We sought the biaxial strain in the (0001) plane at which the density of GaBP2 (P3m1) reaches 3.851 g/cm³, within 0.010 g/cm³, using PBEsol calculations in VASP. Within this study, runs can be made at -1.6, -0.8, 0, +0.8 and +1.6 % and at no other setting.

At +0.8 %, the initial calculation yields 3.749 g/cm³. At this stage the result was too low. It is known that stretching a crystal usually lowers its density, so -0.8 % was chosen next, giving 3.855 g/cm³. This lies within the tolerance, and the search for 3.851 g/cm³ ended after two runs.